Debye temperature as a selection criterion within crystals of space group P-3m1 that contain chlorine

This section describes a search among 10 crystals of space group P-3m1 that contain chlorine for a Debye temperature of 591.04 K, within a tolerance of 20.00 K. Each candidate was calculated in turn with PBEsol as implemented in VASP 6.6.1. The table below lists the mean atomic mass of each candidate, which is already known.

| candidate | mean atomic mass (u) |
|---|---|
| CsRb2Cl3 | 68.37 |
| Cs2RbCl3 | 76.27 |
| Cs3Br2Cl | 99.00 |
| Cs3As2Cl9 | 61.97 |
| Cs3P2Cl9 | 55.69 |
| Rb3BrCl2 | 67.87 |
| Ti2NCl | 36.30 |
| Sc3C2Cl | 32.39 |
| KTlCl2 | 78.59 |
| Cs2BrCl | 95.29 |

For crystals of space group P-3m1 that contain chlorine, earlier results indicate that the Debye temperature is mostly lower where the mean atomic mass is higher. The choice of candidates follows this trend. For the first candidate, Cs3As2Cl9, the calculation yields a Debye temperature of 163.62 K. The value lies below the target. A crystal with a lower mean atomic mass is therefore next: Sc3C2Cl, whose mean atomic mass is 32.39 u. It gives 600.83 K. That matches the target of 591.04 K, so this is the crystal sought, found after two runs.